# Looking for a target Fermi velocity among crystals that contain molybdenum

Using SCAN in GPAW, we calculate the Fermi velocity of 9 crystals that contain molybdenum one by one until one comes within 0.100 ×10⁵ m/s of 7.715 ×10⁵ m/s. We relaxed the structures with PBE first and then ran the calculations on them. Here are the candidates with their known mean atomic mass:

| candidate | structure | mean atomic mass (u) |
|---|---|---|
| Ta2Mo | Fmmm | 152.62 |
| TiMoCN | P3m1 | 42.46 |
| TaNbMo2 | P2/m | 116.44 |
| TiMo | Cmmm | 71.91 |
| WMo | Cmmm | 139.90 |
| NiMo | P4/mmm | 77.32 |
| TaWMo2 | P2/m | 139.17 |
| MoN | WC type | 54.98 |
| MnMoP2 | P-3m1 | 53.21 |

Earlier results for crystals that contain molybdenum show that those with a higher mean atomic mass mostly have a higher Fermi velocity. We use that to pick the next candidate.

1. Starting with MnMoP2, we get 4.295 ×10⁵ m/s.
2. Too low, so the next candidate should have a higher mean atomic mass. We take TaWMo2 (139.17 u) and get 7.654 ×10⁵ m/s.

The result falls inside the tolerance, so this crystal is the one we were after.